### Adjusting the density of Ga3InAs4 (Amm2) by biaxial strain in the (001) plane

The question for Ga3InAs4 (Amm2) is at which biaxial strain in the (001) plane its density reaches 5.198 g/cm³, within 0.010 g/cm³. We answer it with r2SCAN calculations in VASP. It is worth keeping in mind that the runs are limited to a fixed set of settings, namely 0, +1.5, +3 and +4.5 %.

A first calculation at 0 % yields 5.357 g/cm³.

Our current result is too high. We know from physics that stretching a crystal usually lowers its density. This points to +3 % as the next setting, and the calculation gives 5.197 g/cm³. The result therefore meets the target of 5.198 g/cm³ within the tolerance, and we end the search.